Among 10 crystals of three elements, the aim was to find one whose refractive index is 1.64, give or take 0.04. Each candidate was calculated in turn with r2SCAN, using the unnamed code. Here are the band gaps of the candidates, as known from previous calculations:

| candidate | band gap (eV) |
|---|---|
| ZrGeO4 (I4_1/a) | 4.598 |
| SrSnO3 (Imma) | 2.556 |
| Sc3BN4 (Cmc2_1) | 1.147 |
| Na3ClO (Pm-3m) | 2.742 |
| GaAlN2 (R-3m) | 3.065 |
| Ga2BP3 (Cmc2_1) | 1.422 |
| Ba2PbO4 (I4/mmm) | 1.754 |
| KInS2 (I4/mcm) | 2.724 |
| Li4Cl3F (Pm-3m) | 6.628 |
| Ba4Ta2O9 (P6_3/m) | 4.592 |

For crystals of three elements, previous results suggest that where the band gap is larger, the refractive index is mostly lower. I let that guide the search.

1. For SrSnO3, the first candidate, the refractive index came out as 1.99.
2. Too high, so I moved to a crystal with a larger band gap, namely Ba4Ta2O9 (4.592 eV), which gave 1.91.
3. That is too high, so the next candidate had a larger band gap: ZrGeO4, at 4.598 eV. It gave 2.13.
4. ZrGeO4 went the wrong way, contrary to the rule of thumb, which shows that the band gap is not the whole story. Since the result is above the target, I picked Li4Cl3F, whose band gap is larger, at 6.628 eV. It came out at 1.62.

So this is the crystal in question, and the search ended after four runs.